A target ionisation energy among films with (110) faces

Aim: among 11 films with (110) faces, find one with an ionisation energy of 4.982 eV, within 0.100 eV. Candidates are calculated one by one with LAK in VASP 6.6.1. Relaxation of the structures was done first, with PBEsol.

Earlier calculations give the band gap of each candidate, as listed below.

```
candidate      crystal structure                    film  band gap (eV)
CaTe(110)              rock salt                   4.5 Å           2.49
SiGeO4(110)               C222_1                  15.0 Å           5.01
Pb3Te2Se(110)             I4/mmm                  12.7 Å           1.36
In2O3(110)                  C2/m                   6.4 Å           1.85
LiI(110)               rock salt                   6.3 Å           3.68
PbSe(110)                      –  9 Å, Pb at the surface           1.51
Pb3SeS2(110)              I4/mmm                   9.0 Å           1.29
BeTe(110)            zinc blende                   6.0 Å           1.68
SiC(110)             zinc blende        20.0 Å, H-capped           2.36
InP(110)                       –   8 Å, P at the surface           1.84
YAl2N3(110)               Cmc2_1                  15.0 Å           2.35
```

Earlier results suggest a rule for films with (110) faces. Those with a larger band gap mostly show a higher ionisation energy, and the next candidate is picked accordingly.

1. Starting with YAl2N3(110), the result is 3.932 eV.
2. That is too low, so next comes a crystal with a larger band gap: LiI(110), at 3.68 eV. It gives 5.736 eV.
3. Too high. The next candidate should have a smaller band gap, so CaTe(110) (2.49 eV) is tried. It gives 5.001 eV.

This is the crystal in question, and the search ends.